Crystals of three elements: search by mean nearest-neighbour distance

The goal is to find, among 11 crystals of three elements, one with a mean nearest-neighbour distance of 2.4670 Å ± 0.0200 Å. Each candidate is calculated with vdW-DF-C09 in SIESTA 5.4.2.

For all candidates, the mean atomic mass is known in advance:

| candidate | structure | mean atomic mass (u) |
|---|---|---|
| TiVGe2 | Cmmm | 61.02 |
| MnSnS3 | R3m | 53.97 |
| In2SbN | R3m | 91.35 |
| In2Cu3Bi | Amm2 | 104.88 |
| GaIn2Te4 | P3m1 | 115.68 |
| FePTe3 | C2/m | 93.92 |
| LaGaO3 | cubic perovskite | 51.33 |
| MnAlCo2 | Heusler | 49.95 |
| Cd4HgTe5 | Cm | 128.82 |
| Zn2AsI | R3m | 83.15 |
| Ge2Sn2C | Cm | 78.94 |

For crystals of three elements, earlier results link a higher mean atomic mass to a larger mean nearest-neighbour distance in most cases. This trend guides which candidate is tried next. The first candidate is TiVGe2, with a mean nearest-neighbour distance of 2.5466 Å. Since the value is too high, we choose LaGaO3, whose mean atomic mass is lower at 51.33 u. The result is 2.1033 Å. From a linear estimate, the target lies at a mean atomic mass of about 59.28 u. Among the candidates left, MnSnS3 is closest with 53.97 u, giving 2.4584 Å. This crystal matches the target of 2.4670 Å, and the search ends after three runs.